The aim is to find, among 12 sheets that contain tin, one with a minimum direct gap of 0.78 eV, within 0.10 eV. Candidates are calculated one after the other with PBE+D3(BJ) in VASP.

Previous calculations provide the following mean nearest-neighbour distance for the candidates.

| candidate | form | mean nearest-neighbour distance (Å) |
|---|---|---|
| TiSnF8 | single layer | 1.89 |
| TiSn3Se8 | 2 layers | 2.63 |
| ZnSn5O6 | single layer | 2.14 |
| HfSn2Se5S | single layer | 2.64 |
| ZrTiSn2S8 | single layer | 2.48 |
| GeSn2Se4S2 | 2 layers | 2.58 |
| BaSnF4 | single layer | 2.35 |
| Hf2Sn2Se5S3 | single layer | 2.61 |
| Pt3SnSe6S2 | single layer | 2.48 |
| ZnSn2O3 | single layer | 2.11 |
| Sn5Se7S3 | single layer | 2.66 |
| HfSn3Se8 | single layer | 2.71 |

Earlier results for sheets that contain tin show that those with a larger mean nearest-neighbour distance mostly have a smaller minimum direct gap. This guides the choice of candidates. For Hf2Sn2Se5S3, the first candidate, the minimum direct gap is 1.25 eV. The result exceeds the target. Next comes HfSn3Se8, whose mean nearest-neighbour distance is larger at 2.71 Å. Result: 0.31 eV. A straight line through the two latest results gives a mean nearest-neighbour distance of about 2.66 Å. Sn5Se7S3 comes nearest with 2.66 Å, and its result is 0.81 eV. The search ends with this crystal.